Finding which of the 14 crystals of space group R-3m has an elastic constant C44 of 29 GPa, within 4 GPa, meant calculating the candidates one after the other, which I did with SevenNet-l3i5 in SevenNet 0.13.0. Earlier calculations give the mean nearest-neighbour distance for every candidate, and I have collected these in the following table.

| candidate | mean nearest-neighbour distance (Å) |
|---|---|
| SrSnF4 | 2.5195 |
| Mg8ZnCdO10 | 2.1399 |
| YInN2 | 2.3901 |
| Li4In2SnPb | 2.9527 |
| Ca6MgTl | 3.4917 |
| Al4CoAg | 2.4183 |
| YAgO2 | 2.1423 |
| Nb2W3 | 2.7748 |
| Cs2LiLuCl6 | 2.8143 |
| La2HC | 2.6724 |
| Al2BiP | 2.6768 |
| Ta2BP | 2.3489 |
| Hf2Ti2CN3 | 2.2010 |
| MgZnSe2 | 2.7096 |

Earlier results for crystals of space group R-3m show that those with a larger mean nearest-neighbour distance mostly have a lower elastic constant C44, and I used this to guide the choice.

To begin with I took Al2BiP, which gave 24 GPa.

The value fell short, so I went on to La2HC, whose mean nearest-neighbour distance of 2.6724 Å is smaller. It came out at 22 GPa.

Against expectation, the value for La2HC drifted away from the target, a sign that the mean nearest-neighbour distance is not all that matters. I went on searching. Being too low, the result pointed to a crystal with a smaller mean nearest-neighbour distance. That was SrSnF4, at 2.5195 Å, with a result of 29 GPa.

That makes this crystal the one being looked for, and the search stops here.